The question addressed is which of 16 crystals that contain silicon reaches a minimum direct gap of 5.786 eV, within 0.200 eV. The minimum direct gap is obtained candidate by candidate from RPBE calculations in SIESTA 5.4.2. Values of the mean nearest-neighbour distance from earlier calculations are listed below for all candidates.

```
candidate,structure,mean nearest-neighbour distance (Å)
ZrSiO4,F-43m,1.70
SiC,zinc blende,1.91
SiO2,P3_221,1.64
TiSi2SnO8,Pmmm,1.88
HfSi2SnO8,Pmmm,1.92
SiGeO4,F-43m,1.65
Si3Sn,Imm2,2.45
SiC,wurtzite,1.91
SnSiO4,Cmmm,1.87
Y2HfSiO7,Cm,1.88
HfSi2GeO8,Immm,1.86
HfSiO4,F-43m,1.70
Si2SnO6,C2,1.69
Si2SnO6,C222,1.68
SiGeO4,I4_1md,1.81
SiO2,P6_3/mmc,1.63
```

In earlier results for crystals that contain silicon, the crystals with a larger mean nearest-neighbour distance mostly have a smaller minimum direct gap. The search makes use of this.

Y2HfSiO7 is calculated first. Its minimum direct gap is 4.927 eV. The value is below the target. A smaller mean nearest-neighbour distance is therefore sought, and SiGeO4 (I4_1md) (1.81 Å) is calculated next, giving 2.126 eV. Contrary to expectation, the result for SiGeO4 (I4_1md) moves away from the target. Since the mean nearest-neighbour distance does not account for everything, the search is continued. Since the result is too low, the search moves to a smaller mean nearest-neighbour distance. The candidate SiO2 (P6_3/mmc), whose mean nearest-neighbour distance is 1.63 Å, gives 5.893 eV. The search among the crystals is therefore complete, with this crystal meeting the target of 5.786 eV.